SiS2 (Ibam): matching a target effective hole mass through the biaxial strain in the (001) plane

In this example we wanted to know at which biaxial strain in the (001) plane the effective hole mass of SiS2 (Ibam) reached 1.58 mₑ, within 0.01 mₑ. We answered this with PBE+D3(BJ) calculations in CP2K. We could only run calculations at 0, +0.8, +1.6 and +2.4 %, so we limited the search to these settings.

We began with a run at +2.4 %, which gave 1.64 mₑ. We had started at one end of the range, and the result there was already too high. Because no setting lay further out on that side, the search could only continue in the other direction. The next run used +0.8 % and returned 1.53 mₑ. We drew a straight line through the last two results. It crossed the target at about +1.53 %, so we ran the nearest available setting, +1.6 %, and got 1.58 mₑ. This met the target of 1.58 mₑ within the tolerance, so we stopped.